## Search over biaxial strain in the (001) plane for a chosen volume per atom of Ta (bcc)

The target is a volume per atom of 18.298 Å³ for Ta (bcc), with a tolerance of 0.007 Å³. The setting varied is the biaxial strain in the (001) plane. Each run uses CHGNet 0.3.0 in the chgnet package. Calculations are available only at -1, -0.5, 0, +0.5 and +1 %.

The search starts at 0 %. The result is 18.362 Å³. A result that is too high calls for a change of setting. The change is chosen because stretching a crystal usually gives it more volume. -0.5 % is taken next. It yields 18.330 Å³.

By a straight line through the last two results, the target lies at about -1.00 %. Of the available settings, -1 % is nearest. It yields 18.293 Å³. This is within the tolerance. The search ends here.